The following question is considered: at which pressure is a density of 4.250 g/cm³ obtained for AlGa2P2N (Imm2), within 0.030 g/cm³? It is answered by calculations with PBE in VASP. The settings open to calculation are restricted to 0, 5, 10 and 20 GPa.

The search is begun at 0 GPa, where 3.917 g/cm³ is obtained. Because the current result is too low and pressure raises the density, the search proceeds to 5 GPa. The value found there is 4.102 g/cm³. From a straight line through the two most recent results, the target is expected at about 9.0 GPa. At 10 GPa, the closest setting available, 4.265 g/cm³ is obtained. This value lies within the tolerance of the target, so the search is concluded after three runs.